The aim is to find, among 9 zinc-doped crystals that contain nitrogen, a crystal whose substitution energy is 2.61 eV to within 0.10 eV. Each candidate is calculated in turn with MACE-MPA-0 using MACE.

Here are the values of change in volume per atom for the candidates, all from earlier calculations:

```json
[
  {"candidate": "GaN", "crystal structure": "wurtzite", "defect": "Zn-doped, cell of 36 atoms", "change in volume (%)": 0.43},
  {"candidate": "InAlN2", "crystal structure": "R3m", "defect": "Zn-doped, cell of 28 atoms", "change in volume (%)": -1.72},
  {"candidate": "Al3InN4", "crystal structure": "P3m1", "defect": "Zn-doped, cell of 32 atoms", "change in volume (%)": 1.05},
  {"candidate": "ScGaN2", "crystal structure": "R-3m", "defect": "Zn-doped, +1% biaxial strain in the (0001) plane, cell of 28 atoms", "change in volume (%)": 0.21},
  {"candidate": "B4AsN3", "crystal structure": "Pmm2", "defect": "Zn-doped, cell of 32 atoms", "change in volume (%)": 4.74},
  {"candidate": "GaInN2", "crystal structure": "P3m1", "defect": "Zn-doped, cell of 36 atoms", "change in volume (%)": 1.02},
  {"candidate": "AlGaB4N6", "crystal structure": "Cm", "defect": "Zn-doped, cell of 72 atoms", "change in volume (%)": 0.55},
  {"candidate": "GaIn5N6", "crystal structure": "P31m", "defect": "Zn-doped, cell of 36 atoms", "change in volume (%)": -0.86},
  {"candidate": "YScGaN3", "crystal structure": "P3m1", "defect": "Zn-doped, cell of 24 atoms", "change in volume (%)": 0.81}
]
```

In earlier results for zinc-doped crystals that contain nitrogen, those with a larger change in volume per atom have mostly had a higher substitution energy as well, and this guides the choice here. First up is Zn-doped GaIn5N6, with a result of 0.22 eV. That is too low, so the next candidate should have a change in volume per atom that is larger: Zn-doped Al3InN4, with 1.05 %. It gives 3.51 eV. A straight line through the last two results puts the target at a change in volume per atom of about 0.53 %. Of the remaining candidates, Zn-doped AlGaB4N6 comes closest at 0.55 %, and it gives 2.61 eV. That matches the target of 2.61 eV, and the search ends after three runs.